Identifying a crystal with a chosen minimum optical phonon frequency among crystals of space group Cm

The minimum optical phonon frequency is to be calculated, candidate by candidate, for 10 crystals of space group Cm until one matches 35 cm⁻¹ within 3 cm⁻¹. All runs use SevenNet-0 in SevenNet. The candidates and their bulk modulus, as obtained in earlier calculations, are:

\begin{tabular}{lr}
\hline
candidate & bulk modulus (GPa) \\
\hline
TiSiN2O & 121.38 \\
ZrSiC2 & 172.11 \\
Hg5Te3Se2 & 35.30 \\
Al3SbAs2 & 60.33 \\
HfGeSn2O8 & 150.97 \\
Al3GaSe6 & 53.05 \\
YScIn2N4 & 156.50 \\
AlIn4AsP4 & 58.64 \\
WSiC2 & 253.76 \\
Al3GaIn2N6 & 170.11 \\
\hline
\end{tabular}

Among crystals of space group Cm, previous calculations indicate that those with a higher bulk modulus tend to have a higher minimum optical phonon frequency. The search uses this trend. The search begins with YScIn2N4. Its calculated minimum optical phonon frequency is 108 cm⁻¹. To lower the result, the search moves to a lower bulk modulus with Hg5Te3Se2 (35.30 GPa), which gives 15 cm⁻¹. The last two results, joined by a straight line, point to a bulk modulus of roughly 61.36 GPa. Al3SbAs2, with 60.33 GPa, is nearest among those left and returns 57 cm⁻¹. Linear estimation gives a bulk modulus of about 47.22 GPa for the target. Among the candidates left, Al3GaSe6 lies nearest at 53.05 GPa, and its result is 47 cm⁻¹. Within the candidate set, the search yields no hit. The expected bulk modulus of the wanted crystal, inferred from the results and the guiding rule, lies between 35.30 GPa and 53.05 GPa. No untried candidate falls in this range. The closest computed value is 47 cm⁻¹, for Al3GaSe6.